The question addressed here is which of 12 films with (11-20) faces reaches an electron affinity of 3.915 eV, allowing a deviation of 0.100 eV. Candidates were calculated singly with HSE06@PBE in GPAW. Structural relaxation was carried out beforehand with PBE, and the resulting structures were used without further change.

Earlier calculations provide the band gap for every candidate, as given in the following table.

| candidate | crystal structure | film | band gap (eV) |
|---|---|---|---|
| AlGa2As3(11-20) | P3m1 | 10.2 Å | 1.43 |
| Ga5In10As11N4(11-20) | – | 11 Å, N at the surface | 0.35 |
| LiO(11-20) | P6_3/mmc | 7.9 Å | 4.02 |
| GaAlAs2(11-20) | R3m | 12.2 Å | 1.62 |
| LaAgO2(11-20) | R-3m | 5.8 Å | 3.48 |
| BaSrF4(11-20) | R-3m | 8.6 Å | 7.47 |
| Sr2IBrCl2(11-20) | R3m | 9.6 Å | 4.73 |
| Mg2ZnTe2S(11-20) | P3m1 | 4.3 Å | 3.34 |
| MgBeO2(11-20) | P3m1 | 9.1 Å | 5.09 |
| CaClF(11-20) | P6_3/mmc | 5.9 Å | 6.40 |
| LuYO3(11-20) | P3m1 | 3.6 Å | 4.29 |
| Al2AsP(11-20) | P3m1 | 11.9 Å | 2.31 |

Earlier results for films with (11-20) faces show that those with a larger band gap mostly have a smaller electron affinity. This tendency guides the choice of the next candidate. A first calculation on LuYO3(11-20) yields 1.730 eV. To raise the result, a candidate with a smaller band gap is needed. Ga5In10As11N4(11-20), at 0.35 eV, gives 4.799 eV. Linear estimate from the last two results: a band gap of about 1.48 eV. The closest remaining candidate is AlGa2As3(11-20), at 1.43 eV. It gives 4.022 eV. Linear estimate from the last two points: target at a band gap of about 1.58 eV. Closest remaining candidate: GaAlAs2(11-20), at 1.62 eV. Result: 3.871 eV. The result falls within the tolerance, so this crystal is the one that was looked for, and the search ends after four runs.